The question is which of 8 crystals of space group P4/nmm has an effective electron mass of 0.44 mₑ, within 0.01 mₑ. To answer it, the effective electron mass is calculated with LDA in GPAW, one candidate after the other. Before these calculations, all structures were relaxed with PBEsol. The minimum direct gap of each candidate is known from earlier calculations and is listed below.

```
candidate,minimum direct gap (eV)
BaCdAsF,0.839
BaCuSF,1.473
BaCuTeF,0.851
SrClF,5.604
LiBeP,1.689
BaCuSeF,1.330
NaCaSb,1.284
Li2TiGeO5,3.799
```

Within crystals of space group P4/nmm, those with a larger minimum direct gap have mostly shown a larger effective electron mass in earlier results, and this guides the search.

First in line is BaCdAsF, with a calculated value of 0.24 mₑ.

This is too low, so a crystal with a larger minimum direct gap is tried next: NaCaSb, whose minimum direct gap is 1.284 eV. It gives 0.43 mₑ.

This crystal meets the target within the tolerance, which ends the search after two runs.